The product of resistivity and mean free path of Ni3Si (Cu3Au type) as a function of pressure

The goal is a product of resistivity and mean free path of 22.629 ×10⁻¹⁶ Ω m² for Ni3Si (Cu3Au type), with a tolerance of 0.020 ×10⁻¹⁶ Ω m². We vary the pressure and calculate each case with r2SCAN in the unnamed code. Runs can only be made at 0, 1.5, 3 and 6 GPa.

We start at 0 GPa. The result is 22.729 ×10⁻¹⁶ Ω m². The first setting tried was the outermost one available. The value it produced was too high. Only one direction is left open. The next run uses 1.5 GPa and returns 22.632 ×10⁻¹⁶ Ω m². That is close enough to 22.629 ×10⁻¹⁶ Ω m², and we can stop here.